Let us find, among 13 crystals of space group R-3m, one whose minimum optical phonon frequency is 63 cm⁻¹ within 5 cm⁻¹. We calculate the candidates one by one with LDA in SIESTA 5.4.2. Earlier calculations give the mean nearest-neighbour distance for each candidate, as listed here.

| candidate | mean nearest-neighbour distance (Å) |
|---|---|
| HfWC2 | 2.1984 |
| PtRu | 2.6977 |
| MgAl2Se4 | 2.3920 |
| AlSiTe | 2.4920 |
| YAlN2 | 2.1885 |
| SrZrN2 | 2.3391 |
| SrSi2 | 2.6385 |
| CoPdMo2Si2 | 2.3979 |
| NaN3 | 1.5053 |
| BaZrN2 | 2.3877 |
| AgSn2As2 | 2.7431 |
| CaZrN2 | 2.2874 |
| CoPdO2 | 1.8941 |

This trend holds for crystals of space group R-3m in earlier results: a larger mean nearest-neighbour distance mostly comes with a lower minimum optical phonon frequency. It helps us decide which candidate to try. Starting with CoPdMo2Si2, we get 128 cm⁻¹. Too high a result points to a larger mean nearest-neighbour distance, and AgSn2As2, at 2.7431 Å, is calculated next, yielding 61 cm⁻¹. This crystal meets the target, and we have found it after two runs.